### A search among crystals of space group P-4m2 that contain arsenic for a chosen Young's modulus

We look among 8 crystals of space group P-4m2 that contain arsenic for one with a Young's modulus of 27 GPa, within 4 GPa. The Young's modulus is calculated with SevenNet-0 in SevenNet 0.13.0, one candidate after another. As a starting point, earlier calculations supply the mean nearest-neighbour distance of each candidate, summarised below.

```json
[
  {"candidate": "B2SbAs", "mean nearest-neighbour distance (Å)": 2.1507},
  {"candidate": "Na2CdFeAs2", "mean nearest-neighbour distance (Å)": 2.7934},
  {"candidate": "Na2MnZnAs2", "mean nearest-neighbour distance (Å)": 2.7613},
  {"candidate": "In2SbAs", "mean nearest-neighbour distance (Å)": 2.7482},
  {"candidate": "Ga2SbAs", "mean nearest-neighbour distance (Å)": 2.5611},
  {"candidate": "B2AsP", "mean nearest-neighbour distance (Å)": 2.0094},
  {"candidate": "Al2SbAs", "mean nearest-neighbour distance (Å)": 2.5480},
  {"candidate": "AlInAs2", "mean nearest-neighbour distance (Å)": 2.5456}
]
```

For crystals of space group P-4m2 that contain arsenic, earlier results indicate that the Young's modulus is mostly lower where the mean nearest-neighbour distance is larger. The choice of candidates follows this trend.

Starting with AlInAs2, we obtain a Young's modulus of 61 GPa.

We are above the target, so a crystal with a larger mean nearest-neighbour distance comes next. For Na2MnZnAs2, with 2.7613 Å, the value is 32 GPa.

Too high. Following the rule of thumb, we move to a larger mean nearest-neighbour distance and calculate Na2CdFeAs2 (2.7934 Å), which gives 27 GPa.

This is close enough to the target of 27 GPa, so this is the crystal we set out to find.